Finding the biaxial strain in the (100) plane at which TiPd (Pmma) reaches a given Fermi velocity

Our task is to locate the biaxial strain in the (100) plane that brings the Fermi velocity of TiPd (Pmma) to 4.09 ×10⁵ m/s, within 0.02 ×10⁵ m/s, by means of HSE06 calculations in the unnamed code. Calculations are available only at the following settings: -1.2, 0, +1.2 and +2.4 %.

A first calculation at 0 % gives a value of 3.86 ×10⁵ m/s.

This value is too low. One run alone cannot show which way to go, so we next calculate at -1.2 %, with the result 4.09 ×10⁵ m/s. This value is close enough to 4.09 ×10⁵ m/s, and the search is complete after two runs.